For BaF2 (fluorite), the question was which pressure would bring the band gap to 10.48 eV, within 0.02 eV. Runs with G0W0@LDA in ABINIT were made to settle it. We took the crystal structures as previously relaxed with PBEsol. Only 0, 4, 8 and 12 GPa were open to calculation, so the answer had to be chosen from among these values.

A first run was made at 8 GPa. It gave 10.37 eV.
The value was too low. Since one run could not tell us the direction, we tried 12 GPa next and obtained 10.49 eV.
With the result inside the tolerance around the target of 10.48 eV, the search finished after two runs.
An interpolation between the runs placed the exact value of 10.48 eV at about 11.67 GPa.